Among 12 crystals of two elements, one with a minimum direct gap of 1.7 eV, within 0.1 eV, was sought. Candidates were calculated one after another with WC in Elk. Structure relaxation had been done earlier with PBEsol. Each candidate's mean atomic mass was available in advance and is tabulated here.

```
candidate         mean atomic mass (u)
Sc2O3 (P-3m1)                     27.6
Al2O3 (R3m)                       20.4
MgO (wurtzite)                    20.2
CdF2 (fluorite)                   50.1
NbN (I4_1md)                      53.5
SnS2 (I-42d)                      60.9
SrSe (rock salt)                  83.3
AgBr (rock salt)                  93.9
GaP (R-3m)                        50.3
CaS (rock salt)                   36.1
CuH (wurtzite)                    32.3
ZnSe (wurtzite)                   72.2
```

For crystals of two elements, earlier results indicated that the minimum direct gap was mostly smaller when the mean atomic mass was higher. Candidates were picked on that basis.

First, CaS was calculated. Its minimum direct gap came out as 3.0 eV. Since the value exceeded the target, SnS2 was chosen for its higher mean atomic mass of 60.9 u. Its result was 1.7 eV. The match was found here, after two runs.